For NaSbO3 (R-3), the in-plane stress depends on the biaxial strain in the (0001) plane. The aim is an in-plane stress of 2.660 GPa, within 0.300 GPa. We calculate it with PBEsol in VASP. The choice of setting is limited. A run can be made at -1, -0.5, +0.5 and +1 % only.

We begin at -0.5 %. The result is -1.437 GPa. The current value is too low. We recall that more stretching needs more tensile stress. This points to +0.5 % as the next setting, and the calculation gives 1.404 GPa.

A straight line through the two latest results suggests about +0.94 %. Since +1 % is the nearest setting, we run there. It gives 2.775 GPa. The target of 2.660 GPa is thus met. The search required three runs.